Which of 11 point defects in crystals that contain molybdenum has a defect formation energy of -0.6 eV, within 0.1 eV? The defect formation energy is calculated with MACE-MPA-0+D3(BJ) in MACE 0.3.16, one candidate at a time. The table below lists the maximum shift of a host atom of each candidate from earlier calculations.

\begin{tabular}{lrrr}
\hline
candidate & crystal structure & defect & max. shift of a host atom (Å) \\
\hline
MoSeS & P3m1 & Mo vacancy (site 1 of 4), cell of 35 atoms & 0.15 \\
W2MoSe2S4 & P3m1 & Se vacancy (site 1 of 2), cell of 35 atoms & 0.09 \\
Mo4TeSeS6 & P3m1 & S vacancy (site 2 of 6), cell of 35 atoms & 0.19 \\
Mo2SeS3 & P-3m1 & S-on-Se antisite, cell of 36 atoms & 0.03 \\
W3MoSe8 & P-6m2 & Se vacancy (site 2 of 4), cell of 35 atoms & 0.05 \\
WMoTe2S2 & P-6m2 & Te vacancy, −0.75\% biaxial strain in the (0001) plane, cell of 23 atoms & 0.11 \\
WMo3Se8 & Pmm2 & Se vacancy (site 1 of 4), cell of 23 atoms & 0.04 \\
Mo4SeS7 & Cm & S vacancy (site 4 of 7), cell of 23 atoms & 0.06 \\
WMoSeS3 & P3m1 & Mo vacancy (next to 6 S), cell of 35 atoms & 0.15 \\
WMoSe2S2 & P-6m2 & S vacancy, −1.5\% biaxial strain in the (0001) plane, cell of 23 atoms & 0.06 \\
Mo4Te2Se3S3 & Pm & Te-on-Se antisite (site 3 of 3), cell of 24 atoms & 0.06 \\
\hline
\end{tabular}

Since earlier results for point defects in crystals that contain molybdenum mostly pair a larger maximum shift of a host atom with a higher defect formation energy, the candidates are chosen accordingly.

Starting with the S vacancy in Mo4TeSeS6, the result is 3.1 eV. Being above the target, this calls for a smaller maximum shift of a host atom. The S vacancy in WMoSe2S2, at 0.06 Å, gives 3.5 eV. The result for the S vacancy in WMoSe2S2 moved away from the target, against the rule of thumb, so the maximum shift of a host atom is not all that counts. The search continues. Being above the target, this calls for a smaller maximum shift of a host atom. The S-on-Se antisite in Mo2SeS3, at 0.03 Å, gives -0.6 eV. This crystal satisfies the tolerance and is the one looked for, and the search concludes after three runs.